In this example, the question is at which pressure the volume per atom of ZrO2 (P4_2/nmc) reaches 10.86 Å³, within 0.02 Å³. To answer it, we run calculations with PET-OMat-S+D3(BJ) in UPET. For this question, the allowed settings are 0, 2.5, 5 and 7.5 GPa. A run at any other setting is not possible.

Starting at 0 GPa, the result is 11.31 Å³. So far the value is too high. Since pressure lowers the volume per atom, the next setting should lie on the side this points to, so we try 2.5 GPa. It gives 11.15 Å³. From the last two runs, a linear estimate puts the target at roughly 7.0 GPa. We take 7.5 GPa, the nearest available setting, and obtain 10.87 Å³. Since this lies within the tolerance, no further runs are needed.